Our target is a band gap of 3.44 eV, with a tolerance of 0.20 eV. The candidates are 10 crystals that contain lanthanum. We compute their band gaps one by one with PBE+D3(BJ) in SIESTA.

For each candidate, the mean nearest-neighbour distance is known from earlier work. We list them here.

\begin{tabular}{lrr}
\hline
candidate & structure & mean nearest-neighbour distance (Å) \\
\hline
LaAlO3 & R-3c & 2.03 \\
CaLa4HgSe8 & I-4 & 2.94 \\
LiLaF4 & P-6m2 & 2.37 \\
Li3LaBi2 & P-3m1 & 2.89 \\
LaN & rock salt & 2.64 \\
SrLa4HgSe8 & I-4 & 2.97 \\
LaLuO3 & P3m1 & 2.29 \\
La2O3 & P-3m1 & 2.44 \\
La4MgHgSe8 & I-4 & 2.86 \\
KLaF4 & P-6m2 & 2.42 \\
\hline
\end{tabular}

Earlier results give us a guide for crystals that contain lanthanum. In them, the mean nearest-neighbour distance and the band gap mostly move in opposite directions. So a larger mean nearest-neighbour distance points to a smaller band gap. A first calculation for LiLaF4 yields a band gap of 5.03 eV. We are above the target. We therefore move to a larger mean nearest-neighbour distance. The candidate LaN has 2.64 Å and gives 0.00 eV. A linear estimate from the last two results suggests a mean nearest-neighbour distance of about 2.46 Å. Among those left, La2O3 is nearest, at 2.44 Å. Its result is 3.86 eV. The results so far, together with the rule that guided the search, place the wanted crystal at a mean nearest-neighbour distance between 2.44 Å and 2.64 Å. None of the untried candidates has a mean nearest-neighbour distance in that range. The closest result was that of La2O3, at 3.86 eV. The search therefore ends here without a match.